Our target is a strain normal to the plane of 0.658 % for NaMgAs (P4/nmm), within 0.100 %. We vary the biaxial strain in the (001) plane and calculate each setting with LDA in GPAW. We treat the settings as a discrete list: -2, -1, +1 and +2 %. A run at any value outside this list is not possible.

We start with +2 % and obtain -1.258 %.

The value so far is too low. Since a crystal that is stretched in a plane usually gets thinner across it, we move to -1 %, which gives 0.596 %. That value lies close enough to the target, 0.658 %, and we stop after two runs.